**Screening crystals that contain silicon by minimum direct gap**

Which of 8 crystals that contain silicon has a minimum direct gap of 0.751 eV, within 0.100 eV? This is found by calculations with r2SCAN in VASP, one candidate at a time. Before these calculations, the structures had been relaxed with PBEsol. The mean atomic mass of each candidate is available beforehand. It is shown here.

| candidate | mean atomic mass (u) |
|---|---|
| ZnSiBi2O6 (R3) | 61 |
| Si2GeSnO8 (P1) | 31 |
| Na2SiSnCO7 (P2_1/m) | 26 |
| RuSi (P2_13) | 65 |
| Zr2TiSiO8 (Cmm2) | 32 |
| Si2As2O (Cmc2_1) | 44 |
| HfSi2SnO8 (I-4m2) | 40 |
| TiSiPb2O6 (Fm-3m) | 59 |

Among crystals that contain silicon, a higher mean atomic mass has mostly been found together with a smaller minimum direct gap. The choice of candidates is guided by this. The first candidate is HfSi2SnO8. Its minimum direct gap comes out as 3.568 eV. Too high a value is found. Next comes RuSi, whose mean atomic mass is higher, at 65 u. The result is 0.406 eV. By a linear estimate, a mean atomic mass of about 62 u is needed. The closest remaining candidate is ZnSiBi2O6 (61 u). The result is 3.529 eV. Among the untried candidates, none has a mean atomic mass between 61 u and 65 u. This interval is where the wanted crystal is expected, given the results so far and the search rule. The search is therefore ended without a hit. The closest value was 0.406 eV, for RuSi.